**Biaxial strain in the (0001) plane required for a given in-plane stress of Ga3InSe3S (P3m1)**

The aim is to find the biaxial strain in the (0001) plane at which the in-plane stress of Ga3InSe3S (P3m1) reaches 1.1 GPa, within 0.2 GPa. This is determined by calculations with PET-OMat-S+D3(BJ) in UPET. No settings other than -2, -1, +1 and +2 % are accessible in the calculations.

Starting at −2 % gave −2.3 GPa.
As the result is too low and more stretching needs more tensile stress, the search was moved accordingly. With −1 %, −1.1 GPa was obtained.
From a straight line through the last two points, the target is expected at approximately +0.8 %, so the nearest available setting, +1 %, was used next, giving 1.0 GPa.
The required value of 1.1 GPa is reproduced within the tolerance. No further settings were tried.